The task: find the biaxial strain in the (0001) plane at which GaInSe2 (P-3m1) has a mean nearest-neighbour distance of 2.559 Å, to within 0.002 Å. We compute with PBE+D3(BJ) in GPAW 26.7.0. The set of possible settings consists of -2.4, -1.2, 0, +1.2 and +2.4 % and nothing in between.

A first run at 0 % returns 2.570 Å. We know that stretching a crystal usually moves its atoms apart. With the current value too high, this points to -1.2 %, which yields 2.560 Å. With this run the target 2.559 Å is met within the tolerance. The search is complete after two runs.